Using PBE in Quantum ESPRESSO 7.5, I calculate the effective electron mass of 10 crystals that contain zinc one at a time until one reaches 0.299 mₑ within 0.020 mₑ.

For each candidate, the band gap from earlier calculations is:

| candidate | band gap (eV) |
|---|---|
| ScZn2Al3O8 (Cm) | 2.82 |
| MgZn2CdSn2O8 (Pm) | 0.97 |
| Zn3Al2GaTl3O12 (Cm) | 0.68 |
| ZnBe10CdO12 (P1) | 3.26 |
| Mg2ZnSi3N6 (P31m) | 1.19 |
| BaCa7Zn4S12 (Pm) | 2.33 |
| Zn3Sb2O8 (C2/c) | 1.45 |
| Mg2Zn3O5 (R-3m) | 1.69 |
| ZnBe5O6 (Cm) | 4.08 |
| MgZn2HgSe4 (Pmm2) | 0.63 |

Earlier results for crystals that contain zinc show that those with a larger band gap mostly have a larger effective electron mass. I use this to choose the next candidate. The search begins with ScZn2Al3O8. Its effective electron mass is 0.368 mₑ. Above the target. A crystal with a smaller band gap comes next, BaCa7Zn4S12 with 2.33 eV, giving 0.534 mₑ. The rule of thumb fails for BaCa7Zn4S12: its result is further from the target. So the band gap does not settle it, and I keep searching. To lower the value, a candidate with a smaller band gap was selected. Zn3Al2GaTl3O12, with 0.68 eV, gave 0.177 mₑ. The straight line through the last two results crosses the target at a band gap near 1.24 eV. The nearest candidate still open is Mg2ZnSi3N6, with 1.19 eV, and its result is 0.266 mₑ. Linear estimate from the last two runs: a band gap of about 1.38 eV. Of those left, Zn3Sb2O8 (1.45 eV) is nearest and gives 0.299 mₑ. That matches the target of 0.299 mₑ within the tolerance, and I stop after five runs.